The task is to find the biaxial strain in the (001) plane at which the volume per atom of LiLu4CuAg2S8 (Cm) reaches 20.82 Å³, within 0.03 Å³. This is answered by calculations with PET-MAD-S 1.6 in UPET. A run may be performed at each of the settings -2.25, -1.5, -0.75 and 0 %, but at no other setting.

The search begins at 0 %, where the result is 21.18 Å³. It is known that stretching a crystal usually gives it more volume. As the value so far is too high, the next setting lies on the side this indicates, and the run at -1.5 % gives 20.80 Å³. This lies within the tolerance of the target value, and no further runs are needed. By interpolation between the runs, a value of exactly 20.82 Å³ corresponds to about -1.421 %.